# Density of states near the Fermi level across crystals that contain nickel: search for a target value

This search looks through 9 crystals that contain nickel for a density of states near the Fermi level of 0.408 states/eV per atom, within 0.008 states/eV per atom. I ran HSE06 calculations in the unnamed plane-wave code for one candidate after another. For each candidate, the mean nearest-neighbour distance from earlier calculations is as follows.

| candidate | structure | mean nearest-neighbour distance (Å) |
|---|---|---|
| NbNi2Si2 | I4/mmm | 2.3339 |
| ZrNi2Si2 | I4/mmm | 2.3751 |
| NiPdGe2 | P2_1/m | 2.3903 |
| NiSn | NiAs type | 2.5644 |
| FeNi3 | Cu3Au type | 2.5166 |
| TaNi | P4/nmm | 2.5667 |
| InNi3N | Pm-3m | 2.0733 |
| TaNi2Si2 | I4/mmm | 2.3313 |
| HfNi2Si2 | I4/mmm | 2.3693 |

Among crystals that contain nickel, earlier results indicate that a larger mean nearest-neighbour distance usually comes with a higher density of states near the Fermi level. This tells me which candidate to try.

Starting candidate: NbNi2Si2, result 0.289 states/eV per atom. To bring the value up, I picked NiSn, with a larger mean nearest-neighbour distance (2.5644 Å), and got 0.387 states/eV per atom. Since the value falls short of the target, I took TaNi, whose mean nearest-neighbour distance is larger at 2.5667 Å. The result was 0.406 states/eV per atom. This crystal is the one I was looking for.